Which strain along [001] under uniaxial stress gives TiWO4 (Cmmm) a volume per atom of 10.84 Å³, to within 0.01 Å³? Calculations with PBEsol in GPAW are used to find out. Consider only 0, +1, +2 and +3 %, since runs at any other setting are not possible here.

Start with 0 %. The result is 10.75 Å³.

The current result is too low. It is known that stretching a crystal usually gives it more volume. The search therefore moves to +1 %, which gives 10.80 Å³.

A straight line through the last two runs reaches the target at about +1.8 %. The nearest available setting is +2 %, which gives 10.83 Å³.

This lies within the tolerance, and the search ends.